# Adjusting the pressure to reach a target effective hole mass in YNbO4 (Cmmm)

Here we search for the pressure that gives YNbO4 (Cmmm) an effective hole mass of 2.283 mₑ, to within 0.008 mₑ. The calculations are done with r2SCAN, using GPAW 26.7.0. It helps to know from the start that runs are possible only at 0, 3, 6 and 12 GPa and at no setting in between.

Our first calculation is at 6 GPa, and the result is 2.180 mₑ. The result is lower than we want, but one run cannot tell us the direction to take. We therefore make a second run at 3 GPa, which gives 2.221 mₑ. A straight line through the last two runs reaches the target at about -1.5 GPa. The nearest setting available is 0 GPa, and it gives 2.279 mₑ. This is within the tolerance, so we stop. In total the search needed three runs.